This section concerns the strain along [1-100] under uniaxial stress needed for the transverse strain of Bi4As2Se3 (P-3m1) to reach 0.23 %, within a tolerance of 0.04 %. I ran HSE06+D3 calculations in VASP 6.6.1 at successive settings. Calculations can be carried out only at the following settings: -1.5, -0.75, +0.75 and +1.5 %.

The initial calculation at +1.5 % resulted in -0.44 %. Given that a crystal that is stretched in one direction usually shrinks across it, and that the value so far was too low, the appropriate next setting was +0.75 %. At this setting I found -0.21 %.

From a linear estimate through the last two points, the target should lie at roughly -0.68 %. I chose -0.75 % as the nearest available setting, which gave 0.24 %. With this value inside the tolerance, I stopped the search after three runs in total.